At what strain along the line at right angles to a shortest lattice vector under uniaxial stress does the minimum direct gap of ZrSn3S8 (single layer) reach 1.557 eV, to within 0.004 eV? We answer this with calculations using r2SCAN in VASP. Before these calculations, the structures were relaxed with a different method, PBE. The choice is restricted to -1.5, -0.75, 0, +0.75 and +1.5 %, since these are the only settings at which a run can be made.

Our first calculation is made at 0 %. It gives 1.529 eV. We are below the target, and one run cannot show the way. A second run, at -0.75 %, gives 1.556 eV. The search is finished, since this value is close enough to 1.557 eV. It took two runs.